**Finding the biaxial strain in the (001) plane that gives KTaO3 (cubic perovskite) the wanted band gap**

This memo describes a search for the biaxial strain in the (001) plane at which KTaO3 (cubic perovskite) has a band gap of 2.672 eV, within 0.010 eV. Each run is a calculation with r2SCAN in GPAW. The available settings are limited to -2.4, -1.2, 0, +1.2 and +2.4 %, and no runs are possible between or beyond them.

At 0 %, the first calculation gives 2.616 eV. That is below the target, but one point does not tell which way to go. A run at +1.2 % gives 2.532 eV.

The straight line through the last two points crosses the target at about -0.8 %. Running at -1.2 %, the closest available setting, gives 2.647 eV. Going the same way, further than before, the run at -2.4 % gives 2.675 eV. With this result inside the tolerance, the search for 2.672 eV is complete after four runs.

The runs discussed so far are summarized below, in the sequence in which they were performed.

```
strain (%)  band gap (eV)
0                   2.616
1.2                 2.532
-1.2                2.647
-2.4                2.675
```